Matching a target density within crystals that contain silicon

We screen 9 crystals that contain silicon for a density of 6.76 g/cm³, allowing 0.09 g/cm³, with sequential PBEsol calculations in Quantum ESPRESSO.

We list the known mean atomic mass of the candidates below.

```
candidate,mean atomic mass (u)
TiSi2SnO8 (I-4m2),29.2
NbNiSi2Ge2 (C2),58.8
Si3PbC4 (P3m1),42.4
SiGe3O8 (Cmmm),31.2
CoPtSi4 (R-3m),61.1
Si5GeC4 (Cm),26.1
Hf2Si3GeN8 (Cm),44.7
SiGe4Pb3 (P3m1),117.5
Y2HfSiO7 (Cm),45.1
```

Among crystals that contain silicon, earlier results indicate that the mean atomic mass and the density mostly rise together, with a higher mean atomic mass pointing to a higher density. This guides the search.

1. Our first calculation, for SiGe3O8, gives 5.76 g/cm³.
2. The value falls short of the target. We therefore choose NbNiSi2Ge2, whose mean atomic mass is higher at 58.8 u, and obtain 6.71 g/cm³.

This crystal fulfils the criterion, which concludes the search.